Let me now determine at which biaxial strain in the (001) plane the mean nearest-neighbour distance of NiCu (Pmmn) equals 2.444 Å to within 0.001 Å. I calculate it with PBEsol, running GPAW. Keep in mind that the only settings I am able to compute are -0.75, 0, +0.75 and +1.5 %.

I begin at +0.75 %, which gives 2.450 Å.

That is too high, and a single run does not tell me which way to go, so I try -0.75 % next. This gives 2.460 Å.

Drawing a straight line through the last two results, I expect the target near +1.65 %. I take the closest available setting, +1.5 %, and get 2.444 Å.

That meets the target 2.444 Å within the tolerance, and I stop.

Here I summarise all of the runs above, keeping the order in which I made them.

| strain (%) | mean nearest-neighbour distance (Å) |
|---|---|
| 0.75 | 2.450 |
| -0.75 | 2.460 |
| 1.5 | 2.444 |